# Share of Ga replaced by Al as a means to set the lattice parameter c of GaInSb2 (P3m1)

Using MACE with MACE-MPA-0, we search for the share of Ga replaced by Al that brings the lattice parameter c of GaInSb2 (P3m1) to 7.390 Å within 0.001 Å. Calculations are available only at 0, 33.3, 66.7 and 100 %.

At 33.3 %, the result is 7.399 Å.

Too high, but the trend is not yet known. A second run at 66.7 % yields 7.407 Å.

The direction was wrong. On the opposite side, at 0 %, the result is 7.390 Å.

With this result within tolerance, the search for 7.390 Å ends.